Which of the crystals that contain carbon has the mean nearest-neighbour distance we want?

The question is which of 11 crystals that contain carbon has a mean nearest-neighbour distance of 2.22 Å, to within 0.02 Å. To answer it, we calculate the mean nearest-neighbour distance candidate by candidate, using MEAM in LAMMPS.

For every candidate, the mean atomic mass is known in advance:

| candidate | mean atomic mass (u) |
|---|---|
| Si7C (P-43m) | 26.08 |
| Si3C (P-4m2) | 24.07 |
| Si5C (I-4m2) | 25.41 |
| Si5C (Imm2) | 25.41 |
| Si2C3 (I-4m2) | 18.44 |
| Si4C (C2/m) | 24.87 |
| NbC (P6_3/mmc) | 52.46 |
| SiC (P3m1) | 20.05 |
| Si3C (Pmn2_1) | 24.07 |
| Nb4C3 (R-3m) | 58.24 |
| Si5C3 (P3m1) | 22.06 |

To choose well, we use what earlier results show for crystals that contain carbon, namely that a higher mean atomic mass mostly comes with a larger mean nearest-neighbour distance.

We begin with Si4C, and the result is 2.04 Å. Too low. So we look for a higher mean atomic mass and choose Si7C (P-43m), at 26.08 u. Its result is 2.17 Å. To bring the value up, we go to a crystal with a higher mean atomic mass: NbC, at 52.46 u. This gives 2.28 Å. Here the search comes to an end without a hit. To see why, look at the range: based on what we have computed and the rule behind the search, the mean atomic mass should sit between 26.08 u and 52.46 u. Every candidate still left lies outside it. Of the crystals we did compute, Si7C (P-43m) came closest, with 2.17 Å.